Calculations with SCAN in GPAW 26.7.0 are made, candidate by candidate, to find which of 8 crystals of space group Imm2 that contain arsenic reaches a minimum direct gap of 0.89 eV within 0.04 eV. All structures had previously been relaxed using PBEsol.

For every candidate, the mean atomic mass is available in advance, as listed here.

```
candidate   mean atomic mass (u)
Ga2InAs3                   79.84
Al2BSbAs2                  56.06
AlGaInAs3                  72.72
Al2InSbAs2                 73.40
AlGa2AsP2                  50.55
Ga3AsP2                    57.67
Al4GaAs5                   55.23
Al2GaSbAs2                 65.88
```

Earlier results for crystals of space group Imm2 that contain arsenic show that those with a higher mean atomic mass mostly have a smaller minimum direct gap. For crystals of space group Imm2 that contain arsenic, this is used to guide the choice.

The search starts with Al2GaSbAs2, which gives 1.34 eV. A higher mean atomic mass is sought because the last value is too high. The candidate Al2InSbAs2 (73.40 u) is taken and gives 0.87 eV. This result is close enough to 0.89 eV, and the crystal is taken as the one sought. In total, two runs were made.